The question is at which pressure the lattice parameter a of PtWS4 (P2/m) reaches 5.2843 Å, within 0.0080 Å. Calculations with r2SCAN+rVV10 in the unnamed code answer it. No settings other than 0, 0.5, 1 and 1.5 GPa were accessible to the calculations.

The initial run at 0 GPa yields 5.4442 Å. The value so far is too high. Since pressure usually shortens the lattice parameters, the next setting is 0.5 GPa, which gives 5.3813 Å.

By a linear estimate from the last two runs, the target lies at about 1.27 GPa. The nearest setting, 1.5 GPa, yields 5.2820 Å. This falls within the tolerance, which concludes the search.